### A search through crystals of space group R-3m for a given minimum direct gap

The task is to pick out, among 11 crystals of space group R-3m, one with a minimum direct gap of 0.535 eV, within 0.060 eV. Each candidate is calculated in turn with PW91 in SIESTA 5.4.2. For every candidate, the mean atomic mass is known in advance and given in the following table.

| candidate | mean atomic mass (u) |
|---|---|
| CuRhO2 | 50 |
| NaBiTe2 | 122 |
| Pb4SeS3 | 125 |
| LiBiTe2 | 118 |
| KBiTe2 | 126 |
| MgSnO2 | 44 |
| NaBiSe2 | 97 |
| Pb2SeS | 131 |
| ScGaN2 | 36 |
| ScAuO2 | 68 |
| YInN2 | 58 |

In earlier calculations on crystals of space group R-3m, a higher mean atomic mass has mostly been accompanied by a smaller minimum direct gap, which gives the search a sensible direction.

First in line is MgSnO2, with a calculated minimum direct gap of 1.192 eV. Since the value is above the target, the search moves to a crystal with a higher mean atomic mass, namely NaBiSe2 (97 u), which gives 1.276 eV. With NaBiSe2, the value went the wrong way, which shows that the mean atomic mass is not the only thing that matters. Even so, the search carries on. Being too high, the result points towards a higher mean atomic mass, so Pb2SeS is tried next. Its mean atomic mass is 131 u, and it yields 0.574 eV. This result is close enough to the target of 0.535 eV, which makes this crystal the one sought.